### Effect of biaxial strain in the (010) plane on the band gap of MgSiO3 (P2_1/c)

To find the biaxial strain in the (010) plane that gives MgSiO3 (P2_1/c) a band gap of 5.58 eV (within 0.01 eV), we ran a series of r2SCAN calculations in the unnamed code. Keep in mind that the calculations are available at -1.6, -0.8, 0, +0.8 and +1.6 % and at no other settings.

Starting at 0 %, we obtain 5.64 eV.

Too high. One run is not enough to know which way to go, so the next run is at -1.6 %. It gives 5.77 eV.

From a linear estimate through the last two points, the target should be reached at roughly +0.74 %. Running at the nearest setting, +0.8 %, gives 5.58 eV.

This falls inside the tolerance, so no further runs are needed. In total the search took three runs.